The effective electron mass of LaYAl2O6 (R32) should come to 1.349 mₑ, within 0.007 mₑ. Calculations in SIESTA 5.4.2 with revPBE show at which strain along [0001] under uniaxial stress this happens. All structures were relaxed with PBEsol before these calculations. Runs are possible only at -1.2, 0, +1.2 and +2.4 %.

We start at +2.4 % and get 1.270 mₑ. The first run sits at an end of the available range, and its value is too low. This leaves settings on one side only. The next run uses 0 % and gives 1.329 mₑ.

A straight line through the last two runs reaches the target near −0.8 %. The nearest available setting is −1.2 %, which gives 1.364 mₑ. The target, 1.349 mₑ, falls between two neighbouring settings, −1.2 % and 0 %. Neither result lies within the tolerance, so no setting fits. −1.2 % comes nearest with 1.364 mₑ. By linear interpolation, the target corresponds to about −0.7 %.

The table below lists all runs in the order in which they were made.

| strain (%) | electron mass (mₑ) |
|---|---|
| 2.4 | 1.270 |
| 0 | 1.329 |
| −1.2 | 1.364 |